We look for the pressure that brings the volume per atom of Cr2SI2O (Pmm2) to 21.6 Å³, with a tolerance of 0.1 Å³. The calculations use rev-vdW-DF2 as implemented in VASP 6.6.1. We can run calculations at 0, 1, 2 and 3 GPa, and at no other settings.

The first run, at 0 GPa, gives 22.9 Å³.

It is well established that pressure lowers the volume per atom. With the current value too high, the sensible next choice is 1 GPa, and it yields 22.2 Å³.

A straight line through the last two runs reaches the target at about 1.9 GPa. The nearest available setting is 2 GPa, which gives 21.7 Å³.

With the result inside the tolerance around the target of 21.6 Å³, the search is complete.

The following table brings together each of the runs described above, kept in their original order.

```
pressure (GPa)  volume per atom (Å³)
0                               22.9
1                               22.2
2                               21.7
```